## Finding the biaxial strain in the (111) plane at which OsGe (P2_13) reaches a target minimum direct gap

We sought the biaxial strain in the (111) plane at which the minimum direct gap of OsGe (P2_13) reaches 0.36 eV, within 0.01 eV, using PBE calculations in VASP. Runs can be carried out only at -0.8, 0, +0.8 and +1.6 %, with no intermediate settings.

At +1.6 %, the initial run returns 0.30 eV.
With the first run placed at one end of the range of settings and its result too low, all remaining candidates lie on a single side. Among them, 0 % comes next, and it gives 0.36 eV.
With this result inside the tolerance, the search stops, having taken two runs in total.